At which biaxial strain in the (001) plane does the Fermi velocity of Ag (C2/m) reach 13.951 ×10⁵ m/s, within 0.007 ×10⁵ m/s? Calculations with WC in FLEUR MaX-R8.1 answer this. The calculations start from structures that had been relaxed beforehand with PBE. Runs are possible at -2.4, -1.2, 0, +1.2 and +2.4 %, and not at any setting in between.

Starting at -1.2 %, the calculation gives 13.908 ×10⁵ m/s.
This is too low. With only one run, the direction is not yet known, so a second run is made at -2.4 %. It gives 13.948 ×10⁵ m/s.
The target, 13.951 ×10⁵ m/s, is reached within the tolerance, so the search ends.